Which of 10 crystals of space group R32 has a band gap of 2.3 eV within 0.1 eV? To answer this, candidates were calculated one after another using LDA as implemented in Quantum ESPRESSO. The crystal structures had previously been relaxed with PBEsol. The following table gives the known mean atomic mass for every candidate.

```
candidate,mean atomic mass (u)
Hf3Nb3Si2,109
LaSc3B4O12,25
LaScO3,46
Sc2ZrPbO6,48
SrSc2SnO6,39
Ta3Nb3Si2,110
Zr2CdHgS6,69
SrZr3O6,46
BaSc2ZrO6,41
Fe4Se3S3,56
```

For crystals of space group R32, earlier calculations indicate that the band gap is mostly smaller where the mean atomic mass is higher. This relation informed the order in which candidates were examined.

The first calculation, for Hf3Nb3Si2, yields a band gap of 0.0 eV. Being below the target, this result points to a lower mean atomic mass. Zr2CdHgS6, with 69 u, was therefore calculated next and gives 0.7 eV. Since the result is too low, a candidate with a lower mean atomic mass was selected, namely BaSc2ZrO6 (41 u), which gives 3.0 eV. Joining the last two points by a straight line suggests a mean atomic mass of roughly 50 u. We therefore calculated Sc2ZrPbO6 (48 u), the closest of those left, obtaining 2.3 eV. The calculation for Sc2ZrPbO6 yields 2.3 eV, satisfying the target. This concluded the search after four runs.